Target transverse speed of sound among crystals of space group Cm

Using MACE-MPA-0 in MACE, I calculate the transverse speed of sound of 14 crystals of space group Cm one at a time until one gives 2.4 km/s within 0.1 km/s. I already have the mean atomic mass for every candidate, as listed here.

```
candidate      mean atomic mass (u)
GaCd2CuTe4                   108.56
Zn3Al2SnO8                    35.49
SiGe4C5                       37.87
B6Sb5As                       62.38
Ta3NbN4O4                     62.98
Ni3Au2Sb2                    116.22
Y2ZrHfO7                      50.87
VCoNiRuSi8                    41.19
GaIn5AsN5                     65.73
AlGaInSb2As                   88.33
YGaN2                         46.66
Ta3VN5                        73.76
NbAl2SbO8                     33.05
Si4GeSn2PbO16                 36.90
```

Among crystals of space group Cm, those with a higher mean atomic mass have mostly shown a lower transverse speed of sound in earlier results. I relied on this when selecting candidates.

I start with Zn3Al2SnO8, whose transverse speed of sound comes out at 3.3 km/s. The result is too high. I move to a higher mean atomic mass and try GaIn5AsN5 (65.73 u), which gives 2.5 km/s. This is the crystal I was looking for.